### Finding the share of Sc replaced by Al at which Sc3InN4 (Pmmm) reaches a chosen band gap

Using VASP and B3LYP, we look for the share of Sc replaced by Al at which the calculated band gap of Sc3InN4 (Pmmm) equals 2.2 eV, allowing a deviation of 0.1 eV. All calculations start from structures that were relaxed with LDA in a previous step. You are limited to the settings 0, 33.3, 66.7 and 100 %, and no runs can be made at values in between.

At 33.3 %, where we start, the calculation gives 2.4 eV. The value lies above the target. Since one run does not show the direction, we try 0 % next, which gives 2.1 eV. This lies within the tolerance of the target, so the search ends here.